# Share of N replaced by C needed for a target density of states near the Fermi level of TiNbN2 (P4/mmm)

For TiNbN2 (P4/mmm), the density of states near the Fermi level depends on the share of N replaced by C. Runs with r2SCAN in VASP find the share of N replaced by C that gives 0.452 states/eV per atom, within 0.008 states/eV per atom. Calculations can be done at 0, 25, 50, 75 and 100 % and at no other setting.

Run 1 is at 75 %. It gives 0.305 states/eV per atom. The value so far is too low. A second run follows at 50 %, to see which way to go. Result: 0.330 states/eV per atom. Right direction, too short a step. Next run further on, at 25 %: 0.400 states/eV per atom. A linear estimate from the last two runs gives about 6 %. The run is made at 0 %, the nearest setting. Result: 0.447 states/eV per atom. The target 0.452 states/eV per atom is met within the tolerance. The search ends here.